For Al2CdS4 (I-4), the question is which pressure gives a lattice parameter c of 10.023 Å within 0.020 Å. Each run is a PBEsol calculation in Quantum ESPRESSO. The answer is limited to the computed settings, which are 0, 2, 4 and 6 GPa.

Starting at 0 GPa, the run gives 10.145 Å. The last result is too high. As pressure usually shortens the lattice parameters, the next candidate is 2 GPa, whose run gives 10.013 Å. The result lies within the tolerance, and the search stops here. Exactly 10.023 Å would lie at about 1.85 GPa, interpolated between the runs.